Our task is to find, among 15 crystals of four elements, a crystal whose volume per atom is 21.28 Å³, within 0.70 Å³. We use PBEsol in VASP and calculate one candidate after another.

We already have the mean atomic mass for all candidates, as listed here:

```
candidate   structure  mean atomic mass (u)
ZrHf2C2N        P-3m1                 81.04
KLuIrO4          I4mm                 67.18
V2CoNiSi2       P-4m2                 45.95
Nd2FeIrO6      P4/mmm                 63.25
Al4GaInP6        C222                 39.86
Lu2YAlO6       P4/mmm                 56.18
KNaHgTe2        P-4m2                103.58
Ge2Sn2Se3S       R-3m                 81.46
ZrNbWC3          P3m1                 67.33
InCuAgSn         P3m1                101.24
Hg4TeSe2S          Pm                140.00
YScAlN3            Cm                 33.81
LuCuBrN          P3m1                 83.11
GaSb2AsP2        P3m1                 75.02
Na4TlBrF4        R-3m                 45.22
```

We can use a trend seen in earlier results for crystals of four elements. Those with a higher mean atomic mass mostly have a larger volume per atom, which tells us where to look.

1. First we calculate KNaHgTe2 and get a volume per atom of 36.41 Å³.
2. Too high. So we look for a lower mean atomic mass and choose V2CoNiSi2, at 45.95 u. Its result is 13.02 Å³.
3. A linear estimate based on the last two results points to a mean atomic mass of about 66.30 u. We pick KLuIrO4, whose mean atomic mass of 67.18 u is nearest among the remaining crystals, and get 12.67 Å³.
4. Here the rule of thumb fails, since KLuIrO4 gives a value further from the target. The mean atomic mass is not all that matters, so we keep searching. To bring the value up, we go to a crystal with a higher mean atomic mass: InCuAgSn, at 101.24 u. This gives 20.82 Å³.

This crystal matches the target of 21.28 Å³, so we are done after four runs.